The goal is a volume per atom of 11.7 Å³, within 0.7 Å³. There are 13 crystals that contain germanium to choose from, and each is calculated with PET-MAD-S 1.6 in UPET only when needed.

Below, the known mean atomic mass of each candidate is listed:

```
candidate  structure  mean atomic mass (u)
Ge2PbTe3       P-3m1                122.54
SrAu2Ge2      I4/mmm                125.36
TiGe2         I4/mmm                 64.38
WSiGe4O8        P2/m                 45.03
Ge3Sn3N8         P-6                 49.01
Zr3Si5Ge8       Pmm2                 62.20
Zr4HgGeC2      P-6m2                 82.77
Si4Ge4PbC       Imm2                 62.21
Si3Ge7           R3m                 59.27
Si2GeSn5       I-42m                 90.29
Ni5Ge3          C2/c                 63.92
TiSi4GeN8         Pm                 24.64
SiGeO4            P2                 27.45
```

The choice is guided by earlier results for crystals that contain germanium, where a larger volume per atom is mostly found together with a higher mean atomic mass.

The search begins with Zr4HgGeC2, whose volume per atom is 17.3 Å³. Since the result is too high, we pick a crystal with a lower mean atomic mass, namely Si3Ge7 (59.27 u), and get 22.0 Å³. For Si3Ge7, the value moved the wrong way. The mean atomic mass alone does not decide the outcome, so we keep going. With the value above the target, TiSi4GeN8 is chosen for its lower mean atomic mass of 24.64 u. It yields 11.3 Å³. This crystal matches the target of 11.7 Å³ within the tolerance, so it is the one we were looking for.